**Which of the crystals of space group I-4 has the wanted band gap**

Problem: find a crystal among 10 crystals of space group I-4 with a band gap of 4.235 eV, within 0.100 eV. Method: calculate the band gap with LAK in VASP, candidate by candidate. Before these calculations, the structures had been relaxed with PBEsol. Below, each candidate is listed with its mean atomic mass, which is known beforehand.

\begin{tabular}{lr}
\hline
candidate & mean atomic mass (u) \\
\hline
Ga2HgS4 & 66.90 \\
ZrSiGeSnO8 & 36.55 \\
GaInHgS4 & 73.34 \\
Si5CN8 & 18.89 \\
AgAuRe2O8 & 67.10 \\
ZrSi5N8 & 24.55 \\
Zr2SiGeO8 & 34.26 \\
In2HgS4 & 79.78 \\
ZrHfGe2O8 & 45.25 \\
TlCuSn2P4 & 78.66 \\
\hline
\end{tabular}

Among crystals of space group I-4, a higher mean atomic mass mostly goes with a smaller band gap, according to earlier results. We use this to choose the next candidate.

First, Ga2HgS4 is calculated. The result is 2.469 eV. The result is below the target. We therefore turn to a crystal with a lower mean atomic mass, namely ZrSiGeSnO8 (36.55 u), and obtain 3.803 eV. The linear estimate from the last two results is a mean atomic mass of about 26.72 u. Of the crystals left, ZrSi5N8, at 24.55 u, is nearest, and it gives 4.183 eV. This crystal meets the target of 4.235 eV within the tolerance, so it is the one we wanted.